On the pressure required for a given band gap of Si2PbC3 (P3m1)

For Si2PbC3 (P3m1), the pressure is sought at which the band gap comes to 0.310 eV, within 0.004 eV. Each run is a calculation with PBEsol in GPAW. The set of settings at which calculations were possible is limited to 0, 1.5, 3 and 6 GPa.

A first run is made at 0 GPa, giving 0.354 eV.

A value that is too high at an extreme setting leaves only one direction open. Accordingly, 3 GPa was examined next, and it gave 0.309 eV. With this result inside the tolerance, the search is complete after two runs.